The aim is to find the share of S replaced by Se at which ReMoS4 (single layer) has a mean nearest-neighbour distance of 2.373 Å to within 0.003 Å. Each run is a PET-MAD-S 1.6 calculation in UPET. Only 0, 12.5, 50, 75 and 100 % can be used as settings for the runs.

Starting from 12.5 % gives 2.379 Å. This is too high, and one run does not show which way to go. A second run at 0 % gives 2.372 Å. The tolerance is met, and the search concludes.